The question here is which of 8 films with (110) faces that contain phosphorus has an electron affinity of 4.489 eV, to within 0.040 eV. We calculate the electron affinity for one candidate at a time with PBEsol in GPAW 26.7.0. The table below lists the band gap for each candidate, taken from earlier calculations.

| candidate | crystal structure | film | band gap (eV) |
|---|---|---|---|
| ZnSnSbP(110) | – | 9 Å, P at the surface | 0.3 |
| AlP(110) | zinc blende | 15.5 Å | 1.1 |
| MgGeP2(110) | I-42d | 4.1 Å | 1.3 |
| LiZnP(110) | – | 8 Å, Li at the surface | 1.3 |
| MgSiP2(110) | I-42d | 4.1 Å | 1.3 |
| CdGeP2(110) | I-42d | 6.1 Å | 0.6 |
| LiZn2CuP2(110) | – | 8 Å, Cu at the surface | 0.6 |
| AlInP2(110) | I-42d | 6.0 Å | 0.7 |

For films with (110) faces that contain phosphorus, previous results suggest that the electron affinity is usually smaller when the band gap is larger. This steers the search. The search begins with ZnSnSbP(110), giving 4.613 eV. Too high, then, so we look for a larger band gap and pick CdGeP2(110) (0.6 eV). The result is 4.891 eV. The result for CdGeP2(110) has moved away from the target, against the rule of thumb, so the band gap is clearly not all that counts. The search continues. Since the value is too high, a crystal with a larger band gap comes next. That is AlInP2(110), at 0.7 eV, and it yields 4.862 eV. Since the value is too high, a crystal with a larger band gap comes next. That is AlP(110), at 1.1 eV, and it yields 4.495 eV. This crystal is the one sought, which ends the search after four runs.